# Screening crystals of space group P31m for a target density

To find which of 9 crystals of space group P31m reaches a density of 6.46 g/cm³ within 0.10 g/cm³, candidates are calculated in turn with MACE-MPA-0 in MACE. Each candidate's mean atomic mass, which is already available, is given in the table below.

```
candidate	mean atomic mass (u)
Al3Ga2InAs6	65
Ga6PN5	43
Al3Ga2InN6	35
Al6As3P2N	39
Cr3Ag2TeSe5S	77
Al3Ga2InP6	43
In6PN5	66
MgZn3Cd2O6	45
Mg3Cd3SeS5	54
```

Previous work on crystals of space group P31m indicates that a higher mean atomic mass usually accompanies a higher density. This relation helps decide which candidate to try next.

The first candidate is Ga6PN5, and its density comes out as 5.54 g/cm³.

The value is below the target. The next candidate therefore has a higher mean atomic mass: MgZn3Cd2O6, at 45 u, gives 5.43 g/cm³.

The result for MgZn3Cd2O6 went in the opposite direction to what the rule of thumb suggests, so the mean atomic mass is not the whole story. We go on with the search. As the result falls short of the target, we turn to a crystal with a higher mean atomic mass, namely Al3Ga2InAs6 (65 u), which yields 4.43 g/cm³.

The calculation for Al3Ga2InAs6 did not follow the rule of thumb, as its result lies further from the target. The mean atomic mass is thus only a rough guide, and the search proceeds. Since the last result is too low, Cr3Ag2TeSe5S is chosen next for its higher mean atomic mass of 77 u. The calculation gives 6.50 g/cm³.

With a result of 6.50 g/cm³, Cr3Ag2TeSe5S meets the target of 6.46 g/cm³. The search took four runs.